### Selecting from crystals of space group P3m1 that contain sulfur by band gap

This search covers 10 crystals of space group P3m1 that contain sulfur, and the aim is a band gap of 1.2 eV within 0.1 eV. Candidates are calculated one by one with PBE in GPAW. Each candidate's formation energy, known from earlier calculations, appears in the following table.

```
candidate      formation energy (eV/atom)
Zn3TeSeS                            -0.62
Ge8Sn4Te8SeS3                       -0.19
Pb3TeSeS                            -0.49
Zn2Pb2TeS3                          -0.47
CdCu3Se2S2                          -0.23
Hg3TeSeS                            -0.18
MnHgS2                              -0.33
KLiS2                               -0.85
Cd3TeSeS                            -0.55
Mg6TeSe2S3                          -1.26
```

The choice draws on earlier results for crystals of space group P3m1 that contain sulfur: those with a higher formation energy mostly show a smaller band gap. A first calculation, for Hg3TeSeS, yields a band gap of 0.0 eV. With the result too low, KLiS2 is chosen for its lower formation energy of -0.85 eV/atom. It yields 1.2 eV. Its value matches the target of 1.2 eV within the tolerance, so the search ends here.